This section searches 11 crystals that contain bromine for one with a Young's modulus of 24.15 GPa, within 1.00 GPa, calculating one candidate at a time with PET-OMAD-S in UPET 0.3.1.

From earlier calculations, the volume per atom of every candidate is already known, as listed below.

| candidate | structure | volume per atom (Å³) |
|---|---|---|
| CsPbBr3 | cubic perovskite | 40.5 |
| Cs2GeI5Br | I4mm | 39.1 |
| Ba3SrBr2N2 | Pm | 27.3 |
| Cs2AgBiBr6 | Fm-3m | 35.0 |
| KInBr2 | P-3m1 | 35.0 |
| Rb2AgBiBr6 | P4/mmm | 35.9 |
| K4H3Br | Pm-3m | 28.1 |
| Ca2PBr | R-3m | 26.1 |
| Cs2ScCuBr6 | P4/mmm | 30.5 |
| CsRb3Br4 | Pm-3m | 41.9 |
| Na3LiBr4 | Pm-3m | 24.7 |

Since earlier results for crystals that contain bromine show a lower Young's modulus mostly where the volume per atom is larger, the candidates are chosen with this in mind.

1. The search begins with Na3LiBr4, which gives 33.26 GPa.
2. The next candidate, Ba3SrBr2N2, has a larger volume per atom (27.3 Å³), as the last result was too high. It gives 52.24 GPa.
3. With Ba3SrBr2N2, the result moved away from the target, so factors other than the volume per atom play a part. The search goes on. For Cs2GeI5Br, chosen for its larger volume per atom of 39.1 Å³ after a result that was too high, the calculation gives 11.57 GPa.
4. A straight line through the last two results puts the target at a volume per atom of about 35.5 Å³. Of the candidates left, Rb2AgBiBr6 comes nearest (35.9 Å³), and it gives 15.56 GPa.
5. Next is K4H3Br, with a volume per atom of 28.1 Å³, closest among the remaining candidates to the estimate of 29.0 Å³ from a straight line through the last two results. It gives 23.52 GPa.

Since the result falls within the tolerance of the target, this crystal is the answer and the search ends.